# Searching crystals of the NiAs type for a given lattice parameter a

I look for a lattice parameter a of 3.622 Å, within 0.060 Å, among 13 crystals of the NiAs type. The calculations are done with PET-OMat-S in UPET, one crystal at a time.

The following table gives the mean atomic mass of the candidates, which is known beforehand.

| candidate | mean atomic mass (u) |
|---|---|
| MgTe | 76.0 |
| AlN | 20.5 |
| RhB | 56.9 |
| BiSb | 165.4 |
| NiSi | 43.4 |
| NbP | 61.9 |
| GaN | 41.9 |
| SmTe | 139.0 |
| CdS | 72.2 |
| InN | 64.4 |
| MgS | 28.2 |
| NaSb | 72.4 |
| CoSi | 43.5 |

For crystals of the NiAs type, I know from earlier results that the lattice parameter a mostly rises with the mean atomic mass. Where I need a larger lattice parameter a, I pick a candidate whose mean atomic mass is higher.

1. The first candidate is MgTe. It gives 4.229 Å.
2. The result is too high. The next candidate should have a lower mean atomic mass, so I take MgS, with 28.2 u, and obtain 3.662 Å.

This is close enough to the target of 3.622 Å, so I stop here with this crystal after two runs.